## A screen of crystals that contain indium by elastic constant C33

The task is to find, among 10 crystals that contain indium, one with an elastic constant C33 of 85.92 GPa, to within 7.00 GPa. Each candidate is calculated separately with MACE-MPA-0 in MACE.

Previous calculations provide the mean nearest-neighbour distance of each candidate. They are listed in the table below.

| candidate | structure | mean nearest-neighbour distance (Å) |
|---|---|---|
| LiMg6InO8 | P4/mmm | 2.0922 |
| AlInCoRu | P4mm | 2.6043 |
| Mn6InAuC2 | P4/mmm | 2.1521 |
| AlIn2Bi3 | P3m1 | 2.8606 |
| Mn2InAu | P4/mmm | 2.8020 |
| Ga3In2Sb5 | R3m | 2.7313 |
| In3AgO2 | R-3m | 2.1700 |
| Sc2AlInSe6 | R3 | 2.6085 |
| YAlInN3 | P3m1 | 2.2425 |
| Ca2LiInO4 | P4/mmm | 2.1526 |

Earlier data on crystals that contain indium show a tendency that helps here. Those with a larger mean nearest-neighbour distance mostly have a lower elastic constant C33, and the next candidate is chosen accordingly. The first candidate is Mn6InAuC2, with an elastic constant C33 of 235.10 GPa. That is too high, so the next candidate has a larger mean nearest-neighbour distance: Sc2AlInSe6, with 2.6085 Å. It gives 89.89 GPa. At 89.89 GPa, the value for Sc2AlInSe6 is close enough to 85.92 GPa, so the search is complete after two runs.